### Search for a specified maximum zone-centre phonon frequency without LO shift among crystals that contain cadmium

Which of 12 crystals that contain cadmium has a maximum zone-centre phonon frequency without LO shift of 230.97 cm⁻¹, to within 10.00 cm⁻¹? To answer this, the maximum zone-centre phonon frequency without LO shift is calculated for individual candidates in turn, using MACE-MPA-0 in MACE. The candidates and their volume per atom, as obtained in earlier calculations, are listed in the table below.

| candidate | structure | volume per atom (Å³) |
|---|---|---|
| Zn5Cd2O7 | R3m | 13.6 |
| Mg3CdHg4O8 | Pm | 15.7 |
| In2CdGeAs4 | I-42m | 28.1 |
| Mg2Zn2CdO5 | Imm2 | 13.1 |
| Zn2CdSnO4 | Pm | 14.7 |
| Mg3Zn2Cd3O8 | Pmm2 | 11.3 |
| Mg2ZnCdO4 | P3m1 | 13.3 |
| Sc4ZnCdO8 | F-43m | 12.8 |
| ZnCdSeS | P3m1 | 24.9 |
| Zn2Cd2SeS3 | P3m1 | 24.0 |
| Zn5CdSe3S3 | P3m1 | 23.0 |
| InCd2P | Cmcm | 26.0 |

Previous results for crystals that contain cadmium suggest that a larger volume per atom is mostly accompanied by a lower maximum zone-centre phonon frequency without LO shift. The next candidate is chosen on this basis.

The search begins with Sc4ZnCdO8. Its maximum zone-centre phonon frequency without LO shift is calculated as 621.77 cm⁻¹. The result lies above the target, so In2CdGeAs4 is taken next because of its larger volume per atom of 28.1 Å³. It gives 227.35 cm⁻¹. This is the crystal that was sought, and the search ends.